# Selecting from crystals of space group P-6m2 that contain sulfur by density

Out of 12 crystals of space group P-6m2 that contain sulfur, one with a density of 7.23 g/cm³ is sought, within 0.10 g/cm³. Each candidate is calculated in turn with optB88-vdW in CP2K 2026.2. The table below gives the mean atomic mass of each candidate, known in advance.

```
candidate,mean atomic mass (u)
Y4Sb2S3,77.26
Hf3ReS8,81.51
ZnSnS2,62.05
Y4SbAsS3,72.05
CdSnS2,73.81
WSnS4,71.80
Y4As2S3,66.85
TaReS4,82.57
Y4AsPS3,61.97
ReSnS4,72.19
NbSnS4,56.64
Y4P2S3,57.08
```

The search relies on a trend seen in earlier results for crystals of space group P-6m2 that contain sulfur. Those with a higher mean atomic mass mostly have a higher density.

1. The first candidate is Y4P2S3. Its density comes out as 3.83 g/cm³.
2. Too low. The search moves to a higher mean atomic mass and takes TaReS4 (82.57 u). Its result is 7.30 g/cm³.

This crystal meets the target, which ends the search after two runs.